## Which of the crystals that contain tin has the wanted formation energy

The task is to find, among 13 crystals that contain tin, one with a formation energy of -0.65 eV/atom, give or take 0.05 eV/atom. Each candidate is calculated in turn with PET-OMat-S in UPET. Previous work has computed the mean nearest-neighbour distance for each candidate. The table collects these values.

```
candidate     structure  mean nearest-neighbour distance (Å)
Cu2SnSb           P-6m2                                 2.63
YScSn            I4/mmm                                 3.11
Sn5TeSe2S2         R-3m                                 3.00
Ge6SnSe7         I4/mmm                                 2.67
Si6Ge5Sn           P31m                                 2.42
Cs2SnPbI6          P4/m                                 3.35
ZnSnN2             R-3m                                 2.25
CuSn          NiAs type                                 2.65
Au7Pd2Sn3          P3m1                                 2.84
Co3Ni3Sn2          Pmm2                                 2.55
NiPdSn8            C222                                 2.75
Sn2Pb3Te4Se         R3m                                 3.19
Cs2Sn2Br3Cl3      P-4m2                                 3.10
```

The choice of candidates draws on a trend seen in crystals that contain tin. There, a larger mean nearest-neighbour distance mostly goes with a lower formation energy.

We start with Cs2SnPbI6. The calculation gives -1.12 eV/atom.

This is below the target. A candidate with a smaller mean nearest-neighbour distance should help, and Sn5TeSe2S2 has one, at 3.00 Å. Its result is -0.39 eV/atom.

Following a straight line through the last two points leads to a mean nearest-neighbour distance of about 3.12 Å. Among the remaining crystals, YScSn is closest, at 3.11 Å. It yields -0.67 eV/atom.

That makes this crystal the answer. It took three runs to find it.